The aim of this search is to find which of 11 crystals that contain bromine has a minimum direct gap of 2.132 eV, within 0.200 eV. The minimum direct gap is calculated with HSE06@PBE in GPAW for one candidate at a time. The crystal structures used here had been relaxed beforehand with LDA.

The known values of the mean atomic mass for the candidates are collected in the following table.

| candidate | structure | mean atomic mass (u) |
|---|---|---|
| CsPb2Br5 | I4/mcm | 118.35 |
| Cs2MgPbBr6 | Pmm2 | 97.67 |
| Cs4BrCl3 | Pmmm | 89.74 |
| Cs2ZnPbBr6 | Pmm2 | 101.78 |
| Tl4BrCl3 | Pmmm | 125.47 |
| In2IBr | Cm | 109.11 |
| K4BrCl3 | Pmmm | 42.83 |
| CsPbBr3 | Pnma | 115.96 |
| Rb4BrCl3 | Pmmm | 66.02 |
| Ag2BrCl | R-3m | 82.77 |
| Na4BrCl3 | Pmmm | 34.78 |

Earlier results for crystals that contain bromine indicate that a higher mean atomic mass mostly goes together with a smaller minimum direct gap. The choice of candidates was based on this.

The search begins with CsPbBr3, for which the calculation gives 3.681 eV.

With the result too high, Tl4BrCl3 is chosen next for its higher mean atomic mass of 125.47 u. It gives 2.066 eV.

This crystal is therefore the one that was sought, found after two runs.